Our goal is a strain normal to the plane of -1.698 % for AlSb (Pmmn), within 0.200 %, and the setting we can change is the biaxial strain in the (100) plane. We find it by running PBEsol calculations in SIESTA 5.4.2. Only the following settings are open to us for calculations: -1.6, -0.8, +0.8 and +1.6 %. Any answer must come from one of these.

To start, we run the calculation at -1.6 %. It gives 1.531 %. Let us use what we know from physics. The current value is too high, and a crystal that is stretched in a plane usually gets thinner across it. That points us toward +0.8 %, and the calculation gives -0.785 %.

A linear estimate from the last two runs puts the target at about +1.75 %. The nearest setting we can use is +1.6 %, which gives -1.667 %. That result lies within the tolerance, and we can stop here. The search took three runs.